**Finding a crystal with a specified band gap among crystals that contain nitrogen**

This search looks for a band gap of 2.92 eV, within 0.07 eV, among 12 crystals that contain nitrogen. Each candidate is calculated in turn with r2SCAN+rVV10 in VASP. For guidance, the known mean atomic mass of each candidate appears below.

```
candidate,structure,mean atomic mass (u)
Ga3B5P2N6,P3m1,26
B2SbN,P-6m2,39
GaBiN2,P3m1,77
GaIn3N4,P-43m,59
GaN,P-6m2,42
Y6ScInN8,P2/m,50
AlGa2As2N,Imm2,55
YScGaN3,I4mm,41
AlB2AsN2,Cm,25
AlGaPN,P3m1,35
TaMo3N4,R-3m,66
GaB2N3,Cmcm,22
```

Previous results on crystals that contain nitrogen indicate that the band gap is mostly smaller where the mean atomic mass is higher. The search relies on this trend.

1. B2SbN is calculated first. The result is 0.00 eV.
2. The result undershoots. A lower mean atomic mass should help, so we take GaB2N3 (22 u). It returns 2.89 eV.

It matches 2.92 eV within the tolerance. The search ends after two runs.